Task: pick out, from 11 crystals of space group C222, one with a volume per atom of 13.4 Å³ (within 0.2 Å³). The volume per atom comes from PBEsol runs in VASP 6.6.1, one crystal per run.

The mean atomic mass of each candidate is known in advance. Here it is.

\begin{tabular}{lr}
\hline
candidate & mean atomic mass (u) \\
\hline
Ti2TaNbO8 & 41 \\
Ti3VSi8 & 35 \\
La2Mg7Cd & 56 \\
ZrTaMo2Si8 & 57 \\
Zr2HfNbO8 & 48 \\
HfVW2O8 & 60 \\
Zr3HfO8 & 48 \\
Be2CuH6 & 10 \\
Ti2TaNbSi8 & 50 \\
Zr2TaGe6 & 89 \\
Ti2WMoSi8 & 50 \\
\hline
\end{tabular}

In crystals of space group C222, mean atomic mass and volume per atom mostly move together. Those with a higher mean atomic mass tend to have a larger volume per atom. We choose with this in mind.

Start with La2Mg7Cd. The calculated volume per atom is 26.3 Å³. Too high. The next candidate should have a lower mean atomic mass. We take Be2CuH6 (10 u), which gives 7.7 Å³. That is too low. So we pick a crystal with a higher mean atomic mass: Ti3VSi8, whose mean atomic mass is 35 u. It gives 13.4 Å³. The search ends here. This crystal is the one.